Search among 12 crystals that contain potassium for a band gap of 2.9 eV, tolerance 0.1 eV. Method: PBE in GPAW, one candidate per run. The mean atomic mass of each candidate is already known:

| candidate | mean atomic mass (u) |
|---|---|
| KInCu (half-Heusler) | 72.49 |
| KLaMgWO6 (F-43m) | 48.21 |
| K2CuSb (Cmcm) | 65.88 |
| KYC4 (C2/m) | 29.34 |
| KGaF4 (I4/mcm) | 30.80 |
| KNaPt4Se3S3 (Cm) | 97.96 |
| KNaH2S2 (Pm) | 21.37 |
| KNaAu4 (P6_3mc) | 141.66 |
| CsK3Cd4Sb4 (P2/m) | 98.91 |
| KCu4As2 (R-3m) | 63.30 |
| KNaSiAs2 (Ima2) | 48.00 |
| K2NaMoF6 (Fm-3m) | 31.11 |

Earlier results for crystals that contain potassium show that a higher mean atomic mass mostly goes with a smaller band gap. This guides the choice.

We start with KInCu. Result: 0.0 eV.

Too low. We choose KNaH2S2, with a lower mean atomic mass of 21.37 u. It gives 2.9 eV.

This is the crystal in question, and the search is done.